We look for a crystal among 11 crystals that contain zinc whose mean nearest-neighbour distance is 1.979 Å, to within 0.030 Å. Each candidate is calculated in turn with MACE-MPA-0, using MACE. Each candidate's mean atomic mass, which is known beforehand, is given below.

<table>
<tr><th>candidate</th><th>structure</th><th>mean atomic mass (u)</th></tr>
<tr><td>ZnCuO2</td><td>P-4m2</td><td>40</td></tr>
<tr><td>KZn4AsO3</td><td>P-6m2</td><td>47</td></tr>
<tr><td>Zn5CdO6</td><td>R3</td><td>45</td></tr>
<tr><td>MgZn3O4</td><td>Pmm2</td><td>36</td></tr>
<tr><td>Zn2BeTeS2</td><td>Imm2</td><td>55</td></tr>
<tr><td>CaZn10Cd</td><td>P6/mmm</td><td>67</td></tr>
<tr><td>Zn4CdSe5</td><td>I-4m2</td><td>77</td></tr>
<tr><td>MgZnCdTeSe2</td><td>Cmc2_1</td><td>81</td></tr>
<tr><td>CaZn2As2</td><td>P-3m1</td><td>64</td></tr>
<tr><td>SrTaZnO4</td><td>I4mm</td><td>57</td></tr>
<tr><td>Zn3CdS4</td><td>Pm</td><td>55</td></tr>
</table>

In earlier results for crystals that contain zinc, crystals with a higher mean atomic mass were mostly found to have a larger mean nearest-neighbour distance. This is taken into account when selecting the next candidate.

A first calculation, for MgZnCdTeSe2, yields 2.597 Å. The result lies above the target. We therefore move to a lower mean atomic mass and calculate KZn4AsO3 (47 u), which yields 2.128 Å. A straight line through the last two results places the target at a mean atomic mass of about 36 u. The closest remaining candidate is MgZn3O4 (36 u), which gives 1.996 Å. The search is complete after three runs, with this crystal as the result.